Target: a mean nearest-neighbour distance of 2.348 Å for ZrN (rock salt), within 0.003 Å. The share of N replaced by C is varied in PBE runs with SIESTA 5.4.2. Calculations can be done at 0, 25, 50, 75 and 100 % and at no other settings.

A first run at 75 % yields 2.343 Å.

This is below the target. With a single run the direction is unclear, so 100 % is tried next: 2.356 Å. The results for 75 % and 100 % lie on either side of the target 2.348 Å, but neither is within tolerance. The closest is 75 % at 2.343 Å. A straight line between the two results reaches the target at about 85 %.